# Finding the strain along [0001] under uniaxial stress that gives CuSnF6 (R-3) a wanted volume per atom

At which strain along [0001] under uniaxial stress does the volume per atom of CuSnF6 (R-3) reach 14.020 Å³, within 0.002 Å³? We answer this with PET-OMat-S calculations in UPET 0.3.1. Keep in mind that runs can be done at -2, -1, 0, +1 and +2 % and nowhere in between.

The first run, at -2 %, gives 14.093 Å³. The first result, taken at an end of the range, was too high. That leaves settings on one side only, so we go on with -1 %, which yields 14.020 Å³. The result is within the tolerance, so no more runs are needed. The search took two runs.